### The density of crystals that contain molybdenum and the choice of a crystal

The task is to find which of 11 crystals that contain molybdenum has a density of 5.420 g/cm³, within 0.100 g/cm³. The density is calculated with GFN1-xTB in tblite 0.8.0, one candidate at a time.

For every candidate the mean atomic mass is already known, and the table below lists it.

| candidate | structure | mean atomic mass (u) |
|---|---|---|
| W2Mo2Se3S5 | P3m1 | 80 |
| TiV2MoN4 | P-3m1 | 38 |
| MoSe3 | Cmcm | 83 |
| W2Mo2TeSe7 | P3m1 | 103 |
| TiWMo2Se8 | P-6m2 | 88 |
| W2Mo2SeS7 | Cm | 72 |
| W3MoSe8 | P6_3/mmc | 107 |
| CaMo6S8 | R-3 | 58 |
| TiMo3Se8 | Pmm2 | 81 |
| TaNbMo2S8 | Imm2 | 60 |
| NbMoS4 | Pmma | 53 |

The choice is guided by what earlier results show for crystals that contain molybdenum: a higher mean atomic mass usually comes with a higher density.

The search starts with TiMo3Se8. Its density is 6.669 g/cm³.

This is too high, so the next candidate should have a lower mean atomic mass: TaNbMo2S8, with a mean atomic mass of 60 u. It gives 5.817 g/cm³.

The two latest results, taken on a straight line, point to a mean atomic mass of roughly 50 u. We choose NbMoS4, whose mean atomic mass of 53 u is the nearest remaining, and obtain 5.182 g/cm³.

A straight line through the last two points meets the target at a mean atomic mass of about 56 u. The nearest candidate left, CaMo6S8 with 58 u, gives 5.454 g/cm³.

With this, the crystal that matches the target of 5.420 g/cm³ has been found.